Which of 13 sheets that contain bismuth has an electron affinity of 4.870 eV, within 0.050 eV? The electron affinity is calculated with HSE06@PBE in GPAW, one candidate at a time. The structures used here come from an earlier relaxation with PBEsol. Earlier calculations give the band gap of each candidate:

| candidate | band gap (eV) |
|---|---|
| BiPS3 | 1.448 |
| CdBiClO2 | 4.312 |
| SrBiO2F | 2.122 |
| BiSbBr6 | 3.315 |
| BiSbI6 | 2.940 |
| SrBiSe2F | 0.982 |
| CdBiS2Cl | 2.149 |
| Bi2Te2S | 1.527 |
| BiSb3S6 | 1.253 |
| GaBiS3 | 2.497 |
| Bi4Sb2Te7S2 | 1.095 |
| BiSbTeS2 | 1.726 |
| Bi2Sb2TeSe5 | 1.093 |

Guide for the search: in earlier results for sheets that contain bismuth, a larger band gap mostly came with a smaller electron affinity.

Starting with CdBiS2Cl, the electron affinity comes out as 4.370 eV.

This is too low, so the next candidate has a smaller band gap: BiSb3S6, at 1.253 eV. It gives 4.901 eV.

The match is within the tolerance, so the search over crystals is complete.